**Screening crystals that contain gallium by their mean nearest-neighbour distance**

We search among 14 crystals that contain gallium for one whose mean nearest-neighbour distance equals 2.5282 Å to within 0.0300 Å. Each candidate is calculated in turn, using PET-OMat-S in UPET.

Each candidate's mean atomic mass, known beforehand, appears in the table that follows.

| candidate | mean atomic mass (u) |
|---|---|
| Ga4Sb4As3P5 (Cm) | 71.6 |
| Ga2TeS2 (I4_1md) | 66.2 |
| AlGaIn2Se3S3 (P1) | 65.9 |
| Ga4AsN3 (Cm) | 49.5 |
| Sc4Ga3N7 (Cm) | 34.8 |
| Sc3Al4GaN8 (R-3m) | 26.5 |
| GaAlP2 (P3m1) | 39.7 |
| Al3Ga3As2N4 (Pmm2) | 41.3 |
| Sc2AlGaN4 (Pmmm) | 30.3 |
| Al2Ga3In3P8 (C2) | 53.5 |
| GaPt (P4/mmm) | 132.4 |
| CsGa7 (R-3m) | 77.6 |
| GaInN2 (P-6m2) | 53.1 |
| Al5GaAs4P2 (Cm) | 47.2 |

The choice of candidates is guided by what earlier results show for crystals that contain gallium, namely that those with a higher mean atomic mass mostly have a larger mean nearest-neighbour distance.

Our first calculation is for Sc3Al4GaN8, and it returns a mean nearest-neighbour distance of 2.1005 Å. Since the value lies below the target, we turn to a crystal with a higher mean atomic mass, namely Ga4Sb4As3P5 with 71.6 u, and obtain 2.4900 Å. A straight line through the last two results puts the target at a mean atomic mass of about 76.0 u. Of the candidates left, CsGa7 comes nearest, at 77.6 u, and it gives 2.7629 Å. At this point the search comes to an end without finding the crystal it was after. Both the guiding rule and the earlier results indicate a mean atomic mass between 71.6 u and 77.6 u, but among the candidates not yet tried there is none whose mean atomic mass lies between these bounds. The closest of the computed values was that of Ga4Sb4As3P5, namely 2.4900 Å.